Among 9 crystals that contain germanium, one with a maximum zone-centre phonon frequency without LO shift of 488 cm⁻¹, within 4 cm⁻¹, was searched for by calculating candidates one by one with PW91 in VASP. Values of the volume per atom from earlier calculations are available for all candidates and are collected in the table below.

```
candidate  structure  volume per atom (Å³)
Si7Ge8Sn       P-4m2                22.996
Si7Ge          P-43m                20.833
Si3Ge           P3m1                21.231
GeSn3          P-4m2                33.434
SiGe            Pmma                22.109
ZrGeO4         P-4m2                11.006
SiGe        wurtzite                22.104
SiGe3            R3m                23.076
SiGe            Pmna                22.108
```

The choice of the next candidate was based on earlier results for crystals that contain germanium, in which a larger volume per atom mostly accompanies a lower maximum zone-centre phonon frequency without LO shift.

The first candidate, Si3Ge, gives a maximum zone-centre phonon frequency without LO shift of 479 cm⁻¹.

The result falls short of the target. Moving to a smaller volume per atom, we calculated Si7Ge (20.833 Å³) and obtained 486 cm⁻¹.

At 486 cm⁻¹, Si7Ge satisfies the condition.